At which biaxial strain in its plane does the mean nearest-neighbour distance of HgGeTe2 (single layer) reach 2.7117 Å, within 0.0020 Å? This is answered by calculations with PBEsol in VASP. Only the settings -1.2, 0, +1.2 and +2.4 % can be computed.

The search starts at 0 %. The result there is 2.7013 Å. Result so far: too low. Physical basis for the next step: stretching a crystal usually moves its atoms apart. Next setting: +1.2 %, giving 2.7118 Å. This meets the target of 2.7117 Å within the tolerance. The search is complete. If the runs are interpolated, the setting that gives exactly 2.7117 Å is about +1.19 %.